# Selecting among crystals of three elements by mean nearest-neighbour distance

Which of 10 crystals of three elements has a mean nearest-neighbour distance of 2.545 Å, within 0.040 Å? To answer this, the mean nearest-neighbour distance is calculated for one candidate at a time with CHGNet 0.3.0 in the chgnet package.

For every candidate, the mean atomic mass is known in advance:

```
candidate,structure,mean atomic mass (u)
HfSi3O8,P3,32.56
Zr2V3N5,R-3m,40.53
Y3ReB7,Cmcm,48.05
MgHgSe2,P-4m2,95.71
Mn3TeO6,R-3,38.84
GaAlN2,Cm,31.18
PrCo2Si2,I4/mmm,62.99
HfSn3O8,P2/m,55.22
CoPtB2,I-4m2,68.91
Si2GeO6,C2,24.98
```

Earlier results for crystals of three elements show that those with a higher mean atomic mass mostly have a larger mean nearest-neighbour distance. This trend, which holds for crystals of three elements, guides the choice of candidates.

1. For GaAlN2, the first candidate, the mean nearest-neighbour distance comes out at 1.918 Å.
2. The result is below the target, which points to a crystal with a higher mean atomic mass. CoPtB2, whose mean atomic mass is 68.91 u, gives 1.999 Å.
3. The value is too low. A crystal with a higher mean atomic mass is taken next, MgHgSe2 (95.71 u), and gives 2.637 Å.

The search was closed after three runs without a match. On the results so far and the rule guiding the search, the crystal sought should have a mean atomic mass between 68.91 u and 95.71 u, yet none of the untried candidates falls within that interval. The closest value found was that of MgHgSe2, at 2.637 Å.